Finding the strain along [0001] under uniaxial stress at which BN (wurtzite) reaches a target volume per atom

For BN (wurtzite), the aim is to find the strain along [0001] under uniaxial stress at which the volume per atom comes to 5.885 Å³, within 0.004 Å³, using PBE+D3(BJ) calculations in VASP. Within this work, runs are possible at 0, +0.5, +1 and +1.5 % and at no other settings.

At +0.5 %, the first run yields 5.910 Å³. It is known that stretching a crystal usually gives it more volume. With the present value too high, the next run therefore uses 0 %, which yields 5.884 Å³. Since this result is close enough to the target of 5.885 Å³, the search ends. Between the runs, interpolation places exactly 5.885 Å³ at about +0.019 %.